Electron affinity of PtS2 (single layer) as a function of biaxial strain in its plane

Aim: to find the biaxial strain in its plane at which the electron affinity of PtS2 (single layer) reaches 4.628 eV, within 0.010 eV. Method: PBEsol calculations in GPAW. Calculations can be carried out at the following settings only: 0, +1, +2 and +4 %.

First setting: 0 %. Result: 4.598 eV. Since the result at the extreme setting was already too low, the search continues on the one remaining side with +1 %, which gives 4.632 eV. With this result inside the tolerance, the search is concluded. Interpolation between runs: exactly 4.628 eV at about +0.88 %.